### Determination of the pressure that gives LiInPCl (R3m) a specified minimum direct gap

The search concerns LiInPCl (R3m) and asks which pressure brings its minimum direct gap to 1.234 eV, within 0.010 eV. The answer is obtained from LDA (VWN) calculations in FLEUR. The crystal structures had been relaxed with PBE+D3(BJ) beforehand. Calculations are available only at 0, 2, 4 and 8 GPa.

The search begins at 2 GPa, where the result is 1.294 eV.

Since the result exceeds the target and the direction of the dependence is not yet known, a further run follows at 4 GPa. The result there is 1.234 eV. This satisfies the tolerance. The search therefore ends, having required two runs in total.